This work finds, by SevenNet-0 calculations with SevenNet, the biaxial strain in the (001) plane for which the density of ZrTiCrN3 (Imm2) equals 6.21 g/cm³ to within 0.01 g/cm³. Runs are available at -2, -1, 0, +1 and +2 % and at no intermediate values.

A first calculation at −2 % returns 6.28 g/cm³. Physical reasoning sets the next step: stretching a crystal usually lowers its density. As the value is too high, the search continues at −1 % and obtains 6.24 g/cm³. A straight line through the last two runs reaches the target near −0.2 %. The nearest available setting, 0 %, gives 6.19 g/cm³. Between the adjacent settings −1 % and 0 %, the results enclose the target of 6.21 g/cm³. Neither lies within the tolerance, however. The best available setting is 0 %, giving 6.19 g/cm³. A linear estimate puts the target at roughly −0.4 %.

Below, the runs appear in the order in which they were made.

| strain (%) | density (g/cm³) |
|---|---|
| −2 | 6.28 |
| −1 | 6.24 |
| 0 | 6.19 |